At what pressure does the band gap of HfGeO4 (I4_1/a) reach 5.10 eV, within 0.02 eV? To be settled by r2SCAN calculations in GPAW. The available settings are 0, 5, 10 and 20 GPa. No runs are possible between or beyond them.

Began at 0 GPa and got 4.87 eV.

A value below the target at the end of the range leaves only one direction open. The run with 10 GPa comes next and gives 5.11 eV.

This is close enough to 5.10 eV, so the search ends here, after two runs.